### Reaching a target minimum direct gap in Sc3AlInN5 (R3m) by adjusting the biaxial strain in the (0001) plane

We want to find the biaxial strain in the (0001) plane at which Sc3AlInN5 (R3m) has a minimum direct gap of 1.411 eV, give or take 0.010 eV. To find it, we run PBEsol calculations in Quantum ESPRESSO. The available settings are limited to 0, +1, +2 and +3 %.

Starting at 0 %, the result is 1.255 eV.
The value from the first run, made at one end of the range of settings, is too low. The remaining candidates all lie on one side of it. Taking +1 % next, we get 1.336 eV.
The last two runs, joined by a straight line, put the target at roughly +1.9 %. At +2 %, the closest setting to that, the result is 1.413 eV.
This lies within the tolerance around the target of 1.411 eV, and the search stops after three runs.